PBEsol calculations in GPAW are used to find the pressure at which ScCu2 (I4/mmm) has a lattice parameter a of 3.169 Å, to within 0.006 Å. Only the settings 0, 5, 10 and 15 GPa are open for runs.

First run at 0 GPa: 3.258 Å. The value so far is too high. Since pressure usually shortens the lattice parameters, the next setting is 5 GPa, which gives 3.211 Å. The last two points put the target near 9.5 GPa on a straight line. Run at 10 GPa, the nearest available, gives 3.172 Å. This meets the target within the tolerance, and no further runs are needed.